# Searching films that contain aluminium for a target electron affinity

Which of 9 films that contain aluminium has an electron affinity of 4.270 eV, within 0.100 eV? To find out, I calculated the electron affinity with r2SCAN in VASP for one candidate after another.

The table below lists the band gap of each candidate, taken from earlier calculations.

```
candidate	crystal structure	film	band gap (eV)
Al2O3(100)	C2/m	17.2 Å	5.229
MgAl2C2(10-11)	P-3m1	7.9 Å	1.735
Al2In2BP5(010)	Cm	5.8 Å	0.630
Al2InSbAs2(100)	Imm2	10.5 Å	0.884
AlInBiAs(11-20)	R3m	11.2 Å	0.708
Al4GaAsP4(010)	Cm	5.8 Å	0.702
Al4GaSb5(100)	Imm2	4.4 Å	1.653
AlInAs2(11-20)	R3m	8.4 Å	1.554
AlGa2AsP2(11-20)	P3m1	7.9 Å	1.503
```

In my earlier results for films that contain aluminium, those with a larger band gap mostly have a smaller electron affinity. I used this to guide the choice, but only within films that contain aluminium. The search began with Al2O3(100), which gave an electron affinity of 1.881 eV. The value lies below the target, so I went on to MgAl2C2(10-11), whose band gap is smaller (1.735 eV). It gave 1.910 eV. Too low. I picked Al2In2BP5(010) next, with a smaller band gap of 0.630 eV, and obtained 4.882 eV. A linear estimate from the last two results points to a band gap of about 0.858 eV. Among those left, Al2InSbAs2(100) with 0.884 eV comes closest, and its result was 4.243 eV. With this result within the tolerance, the search is over after four runs, and this is the crystal I was after.